At which biaxial strain in the (001) plane does the density of Si11Sn (C222) reach 3.49 g/cm³, within 0.01 g/cm³? This is answered by calculations with GFN1-xTB in tblite 0.8.0. Within this protocol, a run can be made at each of -1.5, -0.75, 0, +0.75 and +1.5 %, and at no setting outside this list.

Run 1 is made at 0 %. It gives 3.44 g/cm³. Because stretching a crystal usually lowers its density, a result that is too low tells us which side to search next. The protocol takes -1.5 % and obtains 3.52 g/cm³. Assuming a straight-line dependence through the last two runs, the target would be met at about -0.94 %. At -0.75 %, the nearest available setting, the result is 3.48 g/cm³. With this the target of 3.49 g/cm³ is met within the tolerance, and the search is complete.